**Crystals of space group P-42_1m screened for a target band gap**

Task: among 12 crystals of space group P-42_1m, find one with a band gap of 3.292 eV ± 0.100 eV. Candidates are calculated one by one with r2SCAN in the unnamed code. From earlier calculations, the formation energy is available for every candidate. These values are tabulated below.

| candidate | formation energy (eV/atom) |
|---|---|
| GeSnS4 | -0.18 |
| IrWO4 | -1.49 |
| IrRuO4 | -1.08 |
| SnSiO4 | -2.26 |
| HfGeO4 | -2.70 |
| WO3 | -2.31 |
| Ti2Sn3O10 | -2.43 |
| BaSe3 | -1.24 |
| GeSnO4 | -1.80 |
| AlGaTeO6 | -2.02 |
| ZrHfO4 | -3.72 |
| YAgS2 | -1.59 |

The selection was guided by earlier results for crystals of space group P-42_1m, according to which those with a higher formation energy mostly have a smaller band gap.

The search begins with AlGaTeO6, which gives 2.456 eV.

This is too low, so a crystal with a lower formation energy is taken next: HfGeO4, with -2.70 eV/atom. It gives 3.264 eV.

The crystal sought is therefore this one. No further candidates were examined.